Finding the biaxial strain in the (10-10) plane that gives SrBi2O6 (P-31m) a chosen maximum zone-centre phonon frequency without LO shift

We seek the biaxial strain in the (10-10) plane at which SrBi2O6 (P-31m) has a maximum zone-centre phonon frequency without LO shift of 557 cm⁻¹, to within 1 cm⁻¹. The answer comes from r2SCAN calculations run in the unnamed plane-wave code. The accessible settings are limited to 0, +1.5, +3 and +4.5 %.

The first setting tried is 0 %. It gives 578 cm⁻¹.
The first run used an extreme setting, and its value was too high. Only settings on one side therefore remain. The next run uses +1.5 %. It gives 570 cm⁻¹.
A linear estimate from the last two results points to about +3.9 %. The closest setting that can be used is +4.5 %. It yields 557 cm⁻¹.
This lies within the tolerance of the target, and the search ends.